Finding a target minimum direct gap among crystals of two elements

Calculations with r2SCAN+D4 in VASP 6.6.1, one candidate at a time, should find which of 14 crystals of two elements has a minimum direct gap of 3.26 eV within 0.20 eV. PBE provides the relaxed crystal structures that these calculations start from. The table below lists the mean atomic mass of each candidate, which is already known:

| candidate | structure | mean atomic mass (u) |
|---|---|---|
| CO2 | rutile | 14.7 |
| CsAu | CsCl type | 164.9 |
| CdTe | P3_221 | 120.0 |
| MgO | zinc blende | 20.2 |
| SrH2 | fluorite | 29.9 |
| RbH | rock salt | 43.2 |
| CdTe | zinc blende | 120.0 |
| HgTe | P3_121 | 164.1 |
| Si3N4 | P6_3/m | 20.0 |
| SiO2 | P6_222 | 20.0 |
| Cu2O | Pn-3m | 47.7 |
| SiO2 | rutile | 20.0 |
| CdSe | zinc blende | 95.7 |
| SiO2 | C222_1 | 20.0 |

Earlier results for crystals of two elements guide the search. In these crystals, the minimum direct gap is mostly smaller when the mean atomic mass is higher.

We begin with CdSe and obtain 0.95 eV. Too low, so we pick a crystal with a lower mean atomic mass, namely RbH at 43.2 u. It yields 3.33 eV. The crystal thus fulfils the condition, and the search ends after two runs.